Which of these 11 crystals that contain tantalum has a formation energy of −2.52 eV/atom, within 0.10 eV/atom? I calculated the formation energy with PBEsol in Quantum ESPRESSO, one candidate at a time.

The table below gives the mean nearest-neighbour distance of each candidate, taken from earlier calculations.

| candidate | structure | mean nearest-neighbour distance (Å) |
|---|---|---|
| Ta3Cd2 | P4/mbm | 2.72 |
| TaVO5 | Cm | 1.79 |
| Ca2TiTaO6 | P4/mmm | 2.09 |
| TaNbSe5 | P2/m | 2.43 |
| TiTaRu2 | P4/mmm | 2.66 |
| Ta2Co9W | R-3m | 2.45 |
| TaNbN | P4/nmm | 2.20 |
| TaNb2CN2 | P3m1 | 2.21 |
| Ta6W | Fmmm | 2.79 |
| Ta3VC4 | Cmmm | 2.17 |
| Ba3SrTa2O9 | P-3m1 | 2.17 |

Among crystals that contain tantalum, a larger mean nearest-neighbour distance has mostly gone with a higher formation energy in earlier results, so I let that guide which candidate to try.

1. I started with Ta6W, which gives −0.01 eV/atom.
2. Too high. I moved to TaNbN, whose mean nearest-neighbour distance is smaller at 2.20 Å, and got −0.85 eV/atom.
3. To bring the value down I chose TaVO5, with a smaller mean nearest-neighbour distance (1.79 Å). It gives −2.59 eV/atom.

That is close enough to −2.52 eV/atom, so the search ends with this crystal.